Among 14 crystals that contain mercury, the aim was to find one with a volume per atom of 28.678 Å³, within 0.500 Å³. Each candidate was calculated separately with LDA in CP2K.

The mean atomic mass of each candidate was already known and is listed in the following table.

\begin{tabular}{lr}
\hline
candidate & mean atomic mass (u) \\
\hline
ZnHgSe2 (R3m) & 105.98 \\
Hg2PbTe2S (P3m1) & 149.27 \\
Hg5TeSeS3 (Imm2) & 130.57 \\
Al2HgS4 (I-4) & 54.68 \\
MgHgTe2 (R3m) & 120.02 \\
Cu2HgGeTe4 (I-42m) & 113.84 \\
ZnHgS2 (P6\_3mc) & 82.52 \\
HgO2 (Pa-3) & 77.53 \\
CdHgTeS (R3m) & 118.16 \\
HgGeSb2Te5 (P3m1) & 128.30 \\
CdHgTeSe (P4/mmm) & 129.89 \\
Cs2HgO2 (I4/mmm) & 99.68 \\
MgHg3Te4 (P-43m) & 142.06 \\
InHg (R-3m) & 157.70 \\
\hline
\end{tabular}

Since earlier results for crystals that contain mercury mostly paired a higher mean atomic mass with a larger volume per atom, this was used to decide which candidate to try.

For the first candidate, ZnHgSe2, the volume per atom was 24.844 Å³. To bring the value up, a candidate with a higher mean atomic mass was needed. The choice was HgGeSb2Te5, at 128.30 u, and its result was 28.865 Å³. This identified the crystal that had been sought, so no more candidates were checked.